Sn (I4_1/amd): setting the in-plane stress by biaxial strain in the (001) plane

The aim is to find the biaxial strain in the (001) plane at which the in-plane stress of Sn (I4_1/amd) reaches 1.2 GPa, to within 0.3 GPa. Calculations with PBE in GPAW are used for this. The choice of setting is confined to -3, -1.5, +1.5 and +3 %.

Starting at +3 % gives 2.5 GPa. So far the value is too high. It is known that more stretching needs more tensile stress. Accordingly, -1.5 % is tried next and gives -1.7 GPa.

By a linear estimate the target lies at about +1.6 %. The nearest setting is +1.5 %, and it returns 1.3 GPa. That meets the target of 1.2 GPa within the tolerance, and the search stops after three runs.